Finding the strain along [11-20] under uniaxial stress at which Ca3P2 (P-3m1) reaches a target band gap

Finding the strain along [11-20] under uniaxial stress at which the band gap of Ca3P2 (P-3m1) is 0.621 eV, within 0.020 eV, took several LDA calculations in FLEUR MaX-R8.1, which I describe below. For the structures, I took the ones previously relaxed with PBEsol. Runs are possible only at -2, -1, 0, +1 and +2 %, so that is the set of settings to choose from.

The first run, at +1 %, gave 0.703 eV.

This was above the target, but with only one run I could not tell which direction to take, so I tried −1 % next and got 0.971 eV.

Drawing a straight line through the last two results puts the target at roughly +1.6 %. The closest setting I could use was +2 %, and there the result was 0.607 eV.

Since this lies within the tolerance, the search was complete after three runs.